### Choosing from crystals that contain aluminium by volume per atom

The question is which of 10 crystals that contain aluminium has a volume per atom of 16.53 Å³, within 0.20 Å³. The volume per atom is calculated with revPBE in GPAW, one candidate at a time. The mean atomic mass of each candidate is already known and is listed below.

| candidate | mean atomic mass (u) |
|---|---|
| AlPtMo6 (Pm-3) | 99.7 |
| Ga3AlAs4 (P3m1) | 67.0 |
| YAlN2 (R-3m) | 36.0 |
| AlPd (CsCl type) | 66.7 |
| VAlFe2 (Heusler) | 47.4 |
| Al2Ni (CdI2 type) | 37.6 |
| GaAlN2 (P3m1) | 31.2 |
| Nb3Al2Mo3 (R32) | 77.6 |
| Al2Cu (CdI2 type) | 39.2 |
| ScAlGaN3 (I4mm) | 30.6 |

For crystals that contain aluminium, earlier results show a larger volume per atom mostly in those with a higher mean atomic mass. The search follows this.

1. The first candidate is VAlFe2, with a volume per atom of 11.87 Å³.
2. Too low. I moved to a higher mean atomic mass with Nb3Al2Mo3 (77.6 u), which gives 16.54 Å³.

This is the crystal in question. The search is finished after two runs.